Share of S replaced by Te required for a given volume per atom of Sn2SeS3 (Cm)

Target: a volume per atom of 27.2 Å³ for Sn2SeS3 (Cm), within 0.3 Å³. Variable: share of S replaced by Te. Method: PBE+D3(BJ) in VASP. For this search, runs are limited to 0, 33.3, 66.7 and 100 %.

The first run, at 33.3 %, gives 25.5 Å³. The value is too low. With a single run the direction is unknown, so a second run follows at 100 %, giving 28.9 Å³. A straight line through the last two runs reaches the target at about 67 %. The nearest available setting is 66.7 %, which gives 27.1 Å³. The value is within the tolerance. The search ends.

The following table records each run in the sequence in which it was performed.

| share replaced (%) | volume per atom (Å³) |
|---|---|
| 33.3 | 25.5 |
| 100 | 28.9 |
| 66.7 | 27.1 |